# Search over the biaxial strain in the (0001) plane for a target mean nearest-neighbour distance in TaWSe3S (P3m1)

We determine the biaxial strain in the (0001) plane at which the mean nearest-neighbour distance of TaWSe3S (P3m1) reaches 2.525 Å within 0.001 Å, using r2SCAN+rVV10 calculations in VASP 6.6.1. Calculations are available only at the following settings: -0.75, 0, +0.75 and +1.5 %.

An initial run at 0 % gives 2.523 Å. The result so far is too low. Given that stretching a crystal usually moves its atoms apart, +1.5 % is chosen next and yields 2.534 Å. The target lies between the results at 0 % and +1.5 %. The intermediate setting +0.75 % gives 2.528 Å. The search terminates with no qualifying setting. Between the neighbouring settings 0 % and +0.75 % the result crosses the target of 2.525 Å, but both values miss it by more than the tolerance. 0 % comes closest with 2.523 Å, and linear interpolation locates the target at roughly +0.30 %.

The following table gives each run described above, in the order in which it was made.

```
strain (%)  mean nearest-neighbour distance (Å)
0                                         2.523
1.5                                       2.534
0.75                                      2.528
```